Which of 8 crystals of space group P4/mbm that contain germanium reaches a shear modulus of 17.5 GPa, within 1.0 GPa? We answer by computing candidates in turn with PET-OMat-S in UPET 0.3.1. Known values of the formation energy, from earlier calculations, are listed for each candidate in the table.

```
candidate  formation energy (eV/atom)
Li3Ge2                         -0.274
Y2TiGe2                        -0.732
Lu2AgGe2                       -0.659
CaY2Ge2                        -0.746
Ge2Sn3                          0.163
Gd2AgGe2                       -0.705
Y2AgGe2                        -0.731
Ga3Ge2                          0.165
```

The choice of candidates follows a trend in earlier results for crystals of space group P4/mbm that contain germanium. There, a higher formation energy mostly comes with a lower shear modulus. CaY2Ge2 is calculated first. The result is 37.4 GPa. The value lies above the target, so we move to a higher formation energy. Li3Ge2 has -0.274 eV/atom and gives 18.4 GPa. It matches 17.5 GPa within the tolerance. The search ends after two runs.